This search finds the strain along [001] under uniaxial stress for which BaTiO3 (P4mm) reaches a volume per atom of 13.293 Å³, with a tolerance of 0.010 Å³. Runs use SevenNet-0+D3(BJ) in SevenNet 0.13.0. The answer must come from runs at -1.2, 0, +1.2 and +2.4 %, since these are the only settings that can be computed.

At 0 %, the result is 13.112 Å³. The value is too low. Since stretching a crystal usually gives it more volume, the next run uses +2.4 %, which gives 13.297 Å³. The target is met within the tolerance, which ends the search. The interpolated setting for exactly 13.293 Å³ is about +2.35 %.